We seek, among 8 crystals that contain bromine, one whose bulk modulus is 14 GPa within 1 GPa, calculating the bulk modulus of one candidate at a time with PBE+D3(BJ) in SIESTA 5.4.2. The table lists the formation energy of each candidate as obtained in earlier calculations.

```json
[
  {"candidate": "Rb3BrCl2 (P-6m2)", "formation energy (eV/atom)": -2.179},
  {"candidate": "Li2CuBr3 (P-3m1)", "formation energy (eV/atom)": -1.317},
  {"candidate": "LiBr (zinc blende)", "formation energy (eV/atom)": -1.756},
  {"candidate": "Cs3BrCl2 (P-6m2)", "formation energy (eV/atom)": -2.259},
  {"candidate": "LiBr (NiAs type)", "formation energy (eV/atom)": -1.818},
  {"candidate": "KSr2AsBr2 (P-6m2)", "formation energy (eV/atom)": -1.842},
  {"candidate": "LiBr (wurtzite)", "formation energy (eV/atom)": -1.758},
  {"candidate": "LiBr (rock salt)", "formation energy (eV/atom)": -1.831}
]
```

Trend for crystals that contain bromine from earlier results: higher formation energy, mostly higher bulk modulus. The candidates are chosen accordingly.

For Li2CuBr3, the first candidate, the bulk modulus is 39 GPa. Too high, so a crystal with a lower formation energy is next: Rb3BrCl2, with formation energy -2.179 eV/atom. It gives 16 GPa. A straight line through the last two results puts the target at a formation energy of about -2.254 eV/atom. Nearest among those left: Cs3BrCl2 (-2.259 eV/atom), which gives 14 GPa. The result matches the target 14 GPa, so this is the crystal looked for. The search stops after three runs.